# Solution: choosing the pressure that gives Ba2ZrTaO6 (P4/mmm) its wanted mean nearest-neighbour distance

The task is to find the pressure at which Ba2ZrTaO6 (P4/mmm) has a mean nearest-neighbour distance of 2.1924 Å, within 0.0010 Å. The runs use PBEsol in GPAW 26.7.0. The setting must be one of 0, 2.5, 5 and 7.5 GPa, as no other runs are possible.

A first calculation at 2.5 GPa yields 2.2100 Å.

Known from physics: pressure usually brings the atoms closer together. With the current value too high, the search moves to 7.5 GPa and obtains 2.1925 Å. Since this lies within the tolerance of the target value, no further runs are needed.